To find a crystal among 10 crystals that contain indium with an elastic constant C12 of 102 GPa to within 3 GPa, sequential SG4 calculations were carried out in VASP. The mean nearest-neighbour distance of each candidate, known from earlier calculations, is listed below.

\begin{tabular}{lrr}
\hline
candidate & structure & mean nearest-neighbour distance (Å) \\
\hline
Ga2In5N7 & R3m & 2.060 \\
In4GeSb2Te & I-42m & 2.703 \\
InSb & zinc blende & 2.821 \\
InCdAsTe & R3m & 2.666 \\
InAs & zinc blende & 2.634 \\
Ga3InSb4 & P-43m & 2.674 \\
Ga2In5Sb7 & R3m & 2.745 \\
Ga2In5As7 & R3m & 2.553 \\
InO & I4/mmm & 2.197 \\
InCu2BSe4 & I-4 & 2.223 \\
\hline
\end{tabular}

The selection relied on a trend observed earlier for crystals that contain indium: where the mean nearest-neighbour distance was larger, the elastic constant C12 was mostly lower. The search started with InAs and obtained 45 GPa. Since the value fell short of the target, the next candidate was chosen with a smaller mean nearest-neighbour distance. The calculation for Ga2In5N7 (2.060 Å) yielded 101 GPa. The result met the target of 102 GPa within the tolerance, and this crystal was taken as the one sought.